This example shows how to search 8 crystals with the zinc-blende structure for a bulk modulus of 48 GPa, to within 4 GPa, by calculating the bulk modulus of one candidate at a time with AM05 in VASP 6.6.1.

From earlier calculations we already know the mean nearest-neighbour distance of each candidate:

```json
[
  {"candidate": "InN", "mean nearest-neighbour distance (Å)": 2.161},
  {"candidate": "GaSb", "mean nearest-neighbour distance (Å)": 2.653},
  {"candidate": "BeSe", "mean nearest-neighbour distance (Å)": 2.227},
  {"candidate": "ZnO", "mean nearest-neighbour distance (Å)": 1.978},
  {"candidate": "ZnS", "mean nearest-neighbour distance (Å)": 2.327},
  {"candidate": "CdSe", "mean nearest-neighbour distance (Å)": 2.647},
  {"candidate": "SiC", "mean nearest-neighbour distance (Å)": 1.886},
  {"candidate": "ZnSe", "mean nearest-neighbour distance (Å)": 2.448}
]
```

Among crystals with the zinc-blende structure, a larger mean nearest-neighbour distance has mostly gone with a lower bulk modulus in earlier results, and this helps us decide what to try next.

The first candidate is BeSe. Its bulk modulus comes out as 77 GPa.

That is too high, so we pick a crystal with a larger mean nearest-neighbour distance: ZnS, whose mean nearest-neighbour distance is 2.327 Å. It gives 75 GPa.

We are above the target, so we go to ZnSe, whose mean nearest-neighbour distance is larger at 2.448 Å. This gives 63 GPa.

A straight line through the last two results puts the target at a mean nearest-neighbour distance of about 2.599 Å. Of the crystals left, CdSe comes nearest, with 2.647 Å, and it gives 49 GPa.

This is within the tolerance, so this crystal is the one we were looking for.